This search looked for the share of Re replaced by Ru at which Re (hcp) had a lattice parameter a of 2.763 Å, within 0.005 Å. All runs used PBE in VASP. Runs could be carried out only at 0, 16.7, 66.7, 83.3 and 100 %.

At 100 %, the first calculation gave 2.721 Å.
The first result, obtained at the end of the available range, was too low. Only one direction was left to search, and 66.7 % was tried next. It gave 2.748 Å.
Since the last step had not gone far enough, the next run was at 0 %. The result was 2.775 Å.
The last two runs, joined by a straight line, pointed to about 30 %. The next run was therefore made at 16.7 %, the nearest available setting, and gave 2.772 Å.
No setting met the requirement. The neighbouring settings 16.7 % and 66.7 % gave results on either side of 2.763 Å, and both were outside the tolerance. 16.7 % came closest, at 2.772 Å, and linear interpolation placed the target at roughly 35 %.

The following table records every run, in the sequence in which it was done.

```
share replaced (%),a (Å)
100,2.721
66.7,2.748
0,2.775
16.7,2.772
```